What we want is the share of As replaced by Sb at which Al2Ga4As3P3 (Cm) has a lattice parameter a of 14.758 Å, give or take 0.030 Å. To find it, we run PBE calculations in VASP 6.6.1. Before guessing, remember that the setting can only be 0, 33.3, 66.7 and 100 %, because those are the runs we are able to do.

Starting with 100 %, the result is 15.360 Å.

Look at where we started: an end of the range, and the value was already too high. Only one direction is left, so we go to 33.3 %, which gives 14.958 Å.

If the change were linear, the target would be at about 0 %. Nearest to that is 0 %, and the run there gives 14.746 Å.

Close enough to 14.758 Å, and the search ends after three runs.